At what share of Si replaced by Ge is the density of Si (I4/mmm) equal to 3.3 g/cm³, within 0.1 g/cm³? CHGNet 0.3.0 calculations in the chgnet package give the answer. Calculations can be done at 0, 37.5, 62.5, 87.5 and 100 % and at no other setting.

A run at 100 % yields 4.8 g/cm³. Starting at the extreme setting left a value that is too high. Every remaining setting lies on one side. The next run uses 87.5 % and gives 4.5 g/cm³. A straight line through the last two runs reaches the target at about 37 %. The nearest available setting is 37.5 %, which gives 3.3 g/cm³. That result is close enough to 3.3 g/cm³. The search stops after three runs.